**Search among crystals that contain arsenic for a target minimum direct gap**

A minimum direct gap of 2.5 eV, to within 0.1 eV, is the aim of a search among 9 crystals that contain arsenic. Candidates are calculated one at a time with G0W0@LDA in ABINIT. Structures relaxed previously with PBEsol were used for these calculations. Known values of the mean atomic mass are given for all candidates in the following table.

| candidate | structure | mean atomic mass (u) |
|---|---|---|
| BAs | zinc blende | 42.9 |
| Mg2AsCl | P3m1 | 39.7 |
| AlInAsP | Pmm2 | 61.9 |
| Al2AsP | P3m1 | 40.0 |
| B2SbAs | P-4m2 | 54.6 |
| Al3Sb2As | P3m1 | 66.6 |
| Na2MgZnAs2 | P-4m2 | 47.6 |
| AlInAs2 | P-4m2 | 72.9 |
| Al2InSb2As | Cm | 81.2 |

It is known from earlier results for crystals that contain arsenic that the minimum direct gap is mostly smaller when the mean atomic mass is higher. The search is directed accordingly.

The first candidate is AlInAs2, for which a minimum direct gap of 1.1 eV is obtained. As the value is too low, B2SbAs is calculated next, its mean atomic mass being lower at 54.6 u. The result is 1.5 eV. Too low a value is obtained, so the search moves to a lower mean atomic mass. For Al2AsP, with 40.0 u, the result is 2.4 eV. The crystal sought is thus found after three runs.